We look for the biaxial strain in its plane that gives La2GeBr2 (single layer) a band gap of 0.76 eV, within 0.01 eV. Each run is an r2SCAN calculation in VASP. Runs were possible at a fixed set of settings only. These were 0, +0.8, +1.6 and +2.4 %.

A first calculation at 0 % gives 0.70 eV.

With +0.8 %, the value is 0.76 eV. This setting comes next because the first run, at one end of the range, gave a value that was too low. Only one side was left to try.

That meets the target of 0.76 eV, so the search is over.